# Which of the crystals of the Cu3Au type has the wanted elastic constant C11

Which of 13 crystals of the Cu3Au type has an elastic constant C11 of 88.9 GPa, within 20.0 GPa? The elastic constant C11 is calculated with vdW-DF-cx in SIESTA, one candidate at a time.

Previous calculations provide the volume per atom of each candidate. They are listed in the table below.

| candidate | volume per atom (Å³) |
|---|---|
| ScGa3 | 17.1 |
| NbIr3 | 14.7 |
| ScAl3 | 17.2 |
| Fe3Pt | 12.4 |
| YPb3 | 28.3 |
| YIn3 | 24.1 |
| TaIr3 | 14.8 |
| YPt3 | 16.9 |
| HfIr3 | 15.2 |
| ScIn3 | 22.5 |
| TaRh3 | 14.4 |
| YAl3 | 19.1 |
| NbRh3 | 14.4 |

Within crystals of the Cu3Au type, the elastic constant C11 has mostly been lower where the volume per atom is larger, according to earlier results. This rule, limited to crystals of the Cu3Au type, steers the choice of candidates.

1. For YPt3, the first candidate, the calculated elastic constant C11 is 278.1 GPa.
2. Because this is too high, we try ScIn3, which has a larger volume per atom (22.5 Å³), and obtain 97.1 GPa.

With this result the search is complete, and this is the crystal that was looked for.